The target is a minimum direct gap of 1.43 eV, within 0.04 eV, among 12 crystals that contain molybdenum. Each candidate is calculated separately with HSEsol in VASP. The structures were relaxed beforehand with rev-vdW-DF2. For all candidates the mean atomic mass is known beforehand:

```
candidate,mean atomic mass (u)
MoTe2 (P6_3/mmc),117.0
Mo4Te6SeS (Pm),105.0
W3MoTe2Se6 (Pm),114.7
W3MoTe4Se4 (P3m1),122.8
WMoS4 (P-6m2),68.0
WMoSe4 (P-6m2),99.3
MoO3 (P2_1/m),36.0
Mo2Te3Se (P2_1/m),108.9
WMoTe3S (P3m1),115.8
WMo3Te5Se3 (P3m1),112.2
WMo3Te4Se4 (Pm),108.2
WMo3Te6Se2 (P3m1),116.3
```

Earlier results for crystals that contain molybdenum show that those with a higher mean atomic mass mostly have lower values of minimum direct gap. This guides the choice.

The first result, for WMoSe4, is 1.72 eV. The value is too high, so WMo3Te4Se4 is tried next for its higher mean atomic mass of 108.2 u. It gives 1.39 eV. This is the crystal that was looked for, and the search ends.